**A search among crystals of three elements for a given maximum zone-centre phonon frequency without LO shift**

This page tracks a search through 10 crystals of three elements for a maximum zone-centre phonon frequency without LO shift of 625.63 cm⁻¹ within 20.00 cm⁻¹, with each candidate calculated separately in VASP at the r2SCAN level. The table below collects the bulk modulus for every candidate, taken from earlier calculations.

<table>
<tr><th>candidate</th><th>bulk modulus (GPa)</th></tr>
<tr><td>ZrCoAs (half-Heusler)</td><td>164</td></tr>
<tr><td>TaAlFe2 (Heusler)</td><td>240</td></tr>
<tr><td>Zr2CN (P4/mmm)</td><td>249</td></tr>
<tr><td>YSc2N3 (P-3m1)</td><td>194</td></tr>
<tr><td>GaIn3Sb4 (Amm2)</td><td>45</td></tr>
<tr><td>TaNbBi2 (Imm2)</td><td>120</td></tr>
<tr><td>Hg6TeS5 (P31m)</td><td>54</td></tr>
<tr><td>SrAuO2 (P4/mmm)</td><td>111</td></tr>
<tr><td>Mg2SiO4 (spinel)</td><td>196</td></tr>
<tr><td>In3P2N (P3m1)</td><td>79</td></tr>
</table>

For crystals of three elements, earlier results suggest that the bulk modulus and the maximum zone-centre phonon frequency without LO shift mostly rise together, so those with a higher bulk modulus tend to have a higher maximum zone-centre phonon frequency without LO shift. This guides the choice. The first candidate is Mg2SiO4, and its maximum zone-centre phonon frequency without LO shift comes out as 835.08 cm⁻¹. That is too high, so a crystal with a lower bulk modulus is next: TaNbBi2, whose bulk modulus is 120 GPa. It gives 207.03 cm⁻¹. A linear estimate based on the last two results points to a bulk modulus of about 171 GPa. Among the candidates still open, ZrCoAs (164 GPa) is nearest, giving 252.65 cm⁻¹. Because the result is too low, we choose YSc2N3 next, whose bulk modulus of 194 GPa is higher. Its value is 634.32 cm⁻¹. With this result the search is complete, as this crystal is the one we set out to find.